For 12 films that contain selenium, the aim was to find one with an electron affinity of 3.771 eV, within 0.050 eV. The electron affinity was obtained one candidate at a time, with PBE0@PBE in GPAW. Structural relaxation had been carried out beforehand with PBEsol.

Listed below is the band gap of each candidate, taken from earlier calculations.

```
candidate          crystal structure                     film  band gap (eV)
MgCdSe2(110)                   I-42d                    8.5 Å           3.62
Cd4TeSe3(10-10)                    –  15 Å, Te at the surface           1.96
Na3SbSe4(001)                  I-43m                   18.5 Å           2.68
MgZn2Te2Se(100)                 Imm2                    8.5 Å           3.57
Na2CdSnSe4(010)                 C2/m                    6.0 Å           2.29
Li2Ga2SeS3(11-20)                  –   8 Å, Se at the surface           3.77
CdSe(110)                zinc blende                    8.6 Å           2.90
Zn3SeS2(11-20)                  P3m1                    5.8 Å           3.99
K2SeBr2O5(11-20)                   –  12 Å, Se at the surface           4.18
ZnCdSe2(010)                      Cm                    6.2 Å           3.52
Zn4SeS3(010)                      Cm                    7.7 Å           4.44
MgGeSe3(11-20)                   R3c                    6.6 Å           2.89
```

The candidates were chosen with the help of earlier results for films that contain selenium, in which a larger band gap mostly goes together with a smaller electron affinity.

For K2SeBr2O5(11-20), the first candidate, the electron affinity came out as 2.770 eV.

Too low a result was obtained, and the next candidate, Na3SbSe4(001), was picked for its smaller band gap of 2.68 eV. Its result is 3.950 eV.

A straight line through the last two results puts the target at a band gap of about 2.91 eV. Of the candidates left, CdSe(110) comes nearest (2.90 eV), and it gave 3.746 eV.

With this value the target of 3.771 eV is reached within the tolerance, and this crystal was taken as the answer after three runs.